The aim is to find, among 12 crystals that contain nickel, one with a Fermi velocity of 3.528 ×10⁵ m/s, within 0.100 ×10⁵ m/s. Candidates are calculated one by one with RPBE in GPAW. The crystal structures had been relaxed beforehand with PBEsol. The mean atomic mass of each candidate is already known and is listed below.

| candidate | structure | mean atomic mass (u) |
|---|---|---|
| AlNiCu | I4mm | 49.74 |
| TiNiPtRu | P4mm | 100.68 |
| CoNiCu2 | P4mm | 61.18 |
| NiGe | NiAs type | 65.66 |
| NiPtS2 | P-3m1 | 79.47 |
| NiSnS2 | P-3m1 | 60.38 |
| FeCoNiPd | Pmmm | 69.97 |
| FeNi | P4/mmm | 57.27 |
| NiGeS2 | P-3m1 | 48.86 |
| CoNiPdPt | Pmmm | 104.78 |
| NiAg | R-3m | 83.28 |
| NiCu | R-3m | 61.12 |

In earlier results for crystals that contain nickel, the Fermi velocity is mostly lower when the mean atomic mass is higher. This is used to choose the next candidate. The search starts with CoNiCu2, which gives 3.358 ×10⁵ m/s. This is too low, so the next candidate has a lower mean atomic mass: NiSnS2, with 60.38 u. It gives 4.939 ×10⁵ m/s. Too high. The next choice is NiCu, whose mean atomic mass is higher at 61.12 u. It yields 3.572 ×10⁵ m/s. This is the crystal sought, and the search ends.